Search over the pressure for LuVO4 (I4_1/amd), target mean nearest-neighbour distance 1.787 Å, tolerance 0.001 Å. Method PBEsol, program GPAW 26.7.0. Settings that can be run are limited to 0, 3, 6 and 9 GPa.

Run 1, at 0 GPa, gives 1.796 Å.
Current value: too high. Since pressure usually brings the atoms closer together, the next setting is 3 GPa. Result: 1.787 Å.
The run at 3 GPa gives 1.787 Å, which meets the target. Runs made: two runs.